At which biaxial strain in the (0001) plane would the volume per atom of Ti3VC2N2 (R3m) come to 8.96 Å³, within 0.03 Å³? We answered this with r2SCAN runs in VASP 6.6.1. Only the settings -4.5, -3, -1.5 and 0 % were accessible to the calculations.

Starting at 0 %, we obtained 9.57 Å³. Because stretching a crystal usually gives it more volume, and the value so far was too high, we moved to -1.5 %. It gave 9.37 Å³. A linear estimate from the last two runs put the target near -4.6 %, so we ran at -4.5 %, the closest setting available. It gave 8.98 Å³. The value was within the tolerance, which ended the search.